## Finding the right shear strain between [001] and [110] for the band gap of Mg2SiO4 (spinel)

Our aim was to tune the shear strain between [001] and [110] until the band gap of Mg2SiO4 (spinel) came within 0.010 eV of 6.042 eV. All runs were done in the unnamed plane-wave code with r2SCAN+D4. The calculations could be done at 0, +1.8, +3.6 and +5.4 % only.

The run at +5.4 % comes out at 5.785 eV.
The value from the first run, at the extreme setting, was too low. With only one direction left to go, we moved on to +3.6 %. This run gave 5.888 eV.
Since the last step helped but did not reach the target, we continued to +1.8 %, which gives 5.978 eV.
A straight line through the last two runs reaches the target at about +0.5 %. The nearest setting we can use is 0 %, and it gives 6.044 eV.
That is within the tolerance, so the search stops here.